For Cd2Hg2Te2SeS (Pmm2), we look for the biaxial strain in the (001) plane at which the density equals 6.948 g/cm³ within a tolerance of 0.006 g/cm³. The answer is found by running Stillinger-Weber calculations in LAMMPS at several settings. The settings available for runs are -1, -0.5, 0, +0.5 and +1 %, and each run uses exactly one of them.

The first run, at +1 %, gives 6.828 g/cm³. The result up to here was too low. Given that stretching a crystal usually lowers its density, the appropriate next setting was 0 %, and it gave 6.889 g/cm³. A straight line through the last two runs reaches the target at about -0.97 %. The nearest available setting is -1 %, and the run there gives 6.952 g/cm³. As this lies within the tolerance of the target, the search ended at this point.